# Candidates from crystals of three elements with a target minimum direct gap

Which of 15 crystals of three elements has a minimum direct gap of 2.2 eV, within 0.2 eV? The minimum direct gap is calculated for one candidate at a time with HSE06@PBE in GPAW 26.7.0. Before these calculations, all structures were relaxed with PBEsol. The mean atomic mass of each candidate is already known and is listed below.

```
candidate                  mean atomic mass (u)
BaLiH3 (cubic perovskite)                  29.5
HfSiO4 (P2_1/c)                            45.1
TaAgS3 (R3c)                               77.0
Na3BrCl2 (P-3m1)                           36.6
GaAuS3 (Cc)                                72.6
AlGa3Sb4 (P3m1)                            90.4
ZnGa2Se4 (Ama2)                            74.4
Si3Ge4Sn (P-43m)                           61.7
Si3SnC4 (P3m1)                             31.4
ZnSnO3 (R-3)                               46.4
WMoO6 (Pmm2)                               47.0
BaMoSe4 (I4_1/a)                           91.5
Zn3HgTe4 (Amm2)                           113.4
CdPb3Te4 (C2/m)                           155.6
RbAgCl2 (P4/mmm)                           66.1
```

Trend from earlier results, limited to crystals of three elements: higher mean atomic mass, mostly smaller minimum direct gap. Candidates are picked accordingly.

The search starts with Na3BrCl2, which gives 5.5 eV. This is too high, so the next candidate has a higher mean atomic mass: Zn3HgTe4, with 113.4 u. It gives 1.4 eV. A linear estimate from the last two results gives a mean atomic mass of about 98.4 u. The closest remaining candidate is BaMoSe4 (91.5 u), which yields 1.3 eV. Against expectation, BaMoSe4 moved the result away from the target. The mean atomic mass is a rough guide only. To bring the value up, GaAuS3 is taken next, with a lower mean atomic mass of 72.6 u. It gives 1.2 eV. The result for GaAuS3 lies further from the target, although the mean atomic mass suggested otherwise. The search continues with this in mind. To bring the value up, WMoO6 is taken next, with a lower mean atomic mass of 47.0 u. It gives 2.2 eV. This crystal meets the criterion, so no further candidates are checked.